The search looks for the shear strain between [0001] and [11-20] that brings the mean nearest-neighbour distance of NbMoN2 (P-6m2) to 2.1808 Å within 0.0020 Å, using PBE calculations in CP2K. The available settings are 0, +1.12, +2.25 and +3.38 %. Runs at other settings are not possible.

A first run at +3.38 % yields 2.1545 Å. The value from the first run, made at an end of the range, is too low. The settings left all lie on one side. The next run uses +2.25 % and yields 2.1667 Å.

Drawing a straight line through the last two runs puts the target at about +0.9 %. The run at +1.12 %, nearest to it, gives 2.1799 Å. The tolerance is met, which completes the search after three runs.

The following table gives every run in order of execution.

```json
[
  {"strain (%)": 3.38, "mean nearest-neighbour distance (Å)": 2.1545},
  {"strain (%)": 2.25, "mean nearest-neighbour distance (Å)": 2.1667},
  {"strain (%)": 1.12, "mean nearest-neighbour distance (Å)": 2.1799}
]
```